### Matching a required volume per atom among crystals of two elements

The search is for a crystal among 10 crystals of two elements whose volume per atom is 22.304 Å³, within 0.400 Å³. Candidates are calculated one at a time with r2SCAN+D3(BJ)-ATM in the unnamed code. For all candidates, the mean atomic mass is known beforehand. It is listed below.

| candidate | mean atomic mass (u) |
|---|---|
| GeC (P6_3mc) | 42.32 |
| AuSn (NiAs type) | 157.84 |
| ZnTe (zinc blende) | 96.49 |
| TiO2 (I4_1/amd) | 26.62 |
| SiO2 (P3_221) | 20.03 |
| SnO2 (P3_221) | 50.24 |
| TiSi (Pnma) | 37.98 |
| AlP (zinc blende) | 28.98 |
| CeO2 (fluorite) | 57.37 |
| TiSe2 (I4_1/amd) | 68.60 |

For crystals of two elements, previous results indicate that the volume per atom is mostly larger where the mean atomic mass is higher. The search uses this to select candidates. The search starts with SiO2, which gives 12.388 Å³. To raise the value, a crystal with a higher mean atomic mass is needed. ZnTe, with 96.49 u, gives 28.164 Å³. A linear estimate from the last two results places the target near a mean atomic mass of 68.09 u. The closest remaining candidate is TiSe2, at 68.60 u, which yields 22.321 Å³. This crystal is therefore the one sought, and the search ends.